Which strain along [100] under uniaxial stress gives MgZnGeO4 (Imma) a mean nearest-neighbour distance of 1.9609 Å, within 0.0005 Å? Runs with MACE-MPA-0 in MACE are carried out until this is settled. Calculations can be carried out only at the following settings: -2, -1, 0, +1 and +2 %.

Starting at 0 %, the value comes out as 1.9563 Å.
Because the current value is too low and stretching a crystal usually moves its atoms apart, the setting is moved accordingly. The run at +2 % gives 1.9609 Å.
With this value the target of 1.9609 Å is met within the tolerance, and the search is finished.